### Finding the biaxial strain in the (0001) plane at which TiCrO3 (R32) reaches a target maximum atomic spin moment

This section seeks the biaxial strain in the (0001) plane that brings the maximum atomic spin moment of TiCrO3 (R32) to 2.197 μB, within 0.005 μB. The calculations are done with PBE in Quantum ESPRESSO. Only the settings 0, +1, +2 and +3 % were available for the runs.

At 0 %, the first run yields 2.096 μB. Because the opening run already used the outermost setting and came out too low, the search could move in one direction only. The next run used +2 %, with the result 2.165 μB.

From a straight line through the last two points, about +2.9 % should reach the target. Running at the nearest setting, +3 %, gives 2.198 μB. Since this result is close enough to the target of 2.197 μB, the search ends.

In the table below, the runs described above appear in the order in which they were carried out.

```
strain (%),max. spin moment of an atom (μB)
0,2.096
2,2.165
3,2.198
```